## SnSe (Cmcm): locating a target volume per atom as a function of strain along [001] under uniaxial stress

The strain along [001] under uniaxial stress at which the volume per atom of SnSe (Cmcm) reaches 26.486 Å³, within 0.020 Å³, is determined from r2SCAN+rVV10 calculations performed with VASP. Only the settings -1, 0, +1 and +2 % were accessible to the calculations.

The search is started at +1 %, where 26.680 Å³ is obtained. The current value was too high. Given that stretching a crystal usually gives it more volume, a run at 0 % was carried out, and 26.554 Å³ was found.

The target is estimated at roughly -0.5 % by a straight line through the last two points. The calculation is performed at the nearest available setting, -1 %, giving 26.433 Å³. No setting meets the tolerance. The neighbouring settings -1 % and 0 % give results either side of the target of 26.486 Å³, but neither lies close enough. The nearer is -1 %, with 26.433 Å³, and a straight line between the two results reaches 26.486 Å³ at about -0.6 %.

A complete list of the runs, in order of execution, is provided in the following table.

| strain (%) | volume per atom (Å³) |
|---|---|
| 1 | 26.680 |
| 0 | 26.554 |
| -1 | 26.433 |